Calculations with LDA in GPAW were used to establish at which share of P replaced by As the effective electron mass of CsZnBP2O8 (P-1) comes to 0.56 mₑ, with a tolerance of 0.01 mₑ. Calculations are available only at 25, 50, 75 and 100 %.

The first setting tested was 25 %, giving 0.69 mₑ.

The first run was made at the extreme end of the available settings, and its result was too high. Only settings on one side therefore remain, and 50 % was taken next. It gave 0.61 mₑ.

Joining the last two results by a straight line puts the target at roughly 66 %. At 75 %, the nearest available setting, the result was 0.56 mₑ.

With this result inside the tolerance, the search was concluded after three runs.